Which of 8 crystals that contain tantalum has a band gap of 4.468 eV, within 0.200 eV? We calculate the band gap with HSEsol in VASP, one candidate at a time. All structures were relaxed with PBEsol before these calculations.

For every candidate, the mean atomic mass is known in advance:

| candidate | structure | mean atomic mass (u) |
|---|---|---|
| ScTaSi2O8 | I-4m2 | 34.2 |
| TaNbV2O10 | P4 | 38.3 |
| NaLiTaNbO6 | R3 | 40.0 |
| NaTa2BiO6 | Fm-3m | 69.0 |
| Ba2ScTaO6 | Fm-3m | 59.7 |
| TaAs | NiAs type | 127.9 |
| ScTaO4 | P-4m2 | 48.3 |
| Ta2Hg2O7 | Fd-3m | 79.6 |

The choice follows a trend seen in earlier results for crystals that contain tantalum. Those with a higher mean atomic mass mostly have a smaller band gap. The search begins with ScTaO4, whose band gap is 4.001 eV. The result falls short of the target. We move to a lower mean atomic mass and pick NaLiTaNbO6 (40.0 u), which gives 4.640 eV. That is within the tolerance, so this crystal is the one sought. The search stops here.